## Finding the share of Ga replaced by Al that gives NbGa3 (I4/mmm) the wanted density

The question addressed here is at which share of Ga replaced by Al the density of NbGa3 (I4/mmm) reaches 4.5 g/cm³, within 0.2 g/cm³, and calculations with GPAW 26.7.0 at the PBE level are used to answer it. It should be kept in mind that the available settings are limited to 0, 16.7, 66.7, 83.3 and 100 %.

Starting at 66.7 %, one obtains 5.6 g/cm³. Being too high, the value calls for a second run to find the direction, and at 100 % this yields 4.5 g/cm³. The result is therefore close enough to the target, and the search concluded after two runs.